# How to find the strain along [010] under uniaxial stress that gives Ti3MoCN (Imm2) a wanted volume per atom

At which strain along [010] under uniaxial stress does the volume per atom of Ti3MoCN (Imm2) reach 13.05 Å³, within 0.02 Å³? We answer this with calculations using PBE in SIESTA. Runs are available at -3, -1.5, 0, +1.5 and +3 % and at no other settings.

We start at 0 % and get 12.97 Å³. The result is too low, and stretching a crystal usually gives it more volume. Following that, we choose +1.5 % for the next run and obtain 13.09 Å³. The search ends without a match. The settings 0 % and +1.5 % sit next to each other, and the target of 13.05 Å³ falls between their results, yet both miss the tolerance. Of the two, +1.5 % comes closest with 13.09 Å³. If we draw a straight line between the two results, it meets the target at roughly +1.0 %.